## Determination of the strain along [001] under uniaxial stress that yields a prescribed density in Pb11Bi (Pmm2)

A sequence of runs with PET-MAD-S 1.6 in UPET 0.3.1 is carried out to identify the strain along [001] under uniaxial stress at which the density of Pb11Bi (Pmm2) equals 10.905 g/cm³ within 0.005 g/cm³. The settings considered here are restricted to -1.6, -0.8, 0, +0.8 and +1.6 %.

At 0 %, a value of 10.956 g/cm³ is obtained. It is known that stretching a crystal usually lowers its density. With the current value too high, the calculation was therefore repeated at +0.8 %, which yielded 10.934 g/cm³. A straight line through the last two runs reaches the target at about +1.85 %. The nearest available setting, +1.6 %, gives 10.908 g/cm³. With this value, the target of 10.905 g/cm³ is met within the tolerance, so the search was ended after three runs.

For reference, the runs discussed above are collected in the table below in the sequence in which they were carried out.

```
strain (%)  density (g/cm³)
0                    10.956
0.8                  10.934
1.6                  10.908
```